### On the biaxial strain in the (100) plane at which ZrTiSe4 (P2/m) attains a prescribed mean nearest-neighbour distance

Calculations with VASP 6.6.1, using r2SCAN+D3(BJ), are employed to determine the biaxial strain in the (100) plane at which the mean nearest-neighbour distance of ZrTiSe4 (P2/m) equals 2.5845 Å to within 0.0010 Å. Calculations are, however, available only at -1.5, -0.75, 0, +0.75 and +1.5 %, so the answer must be drawn from these settings alone.

At 0 %, the calculation yields 2.5904 Å. -0.75 % is the setting taken next. The reasoning is straightforward: the value is at present too high, and stretching a crystal usually moves its atoms apart. At -0.75 % the calculation gives 2.5851 Å. The result lies within the tolerance, so no further runs are needed.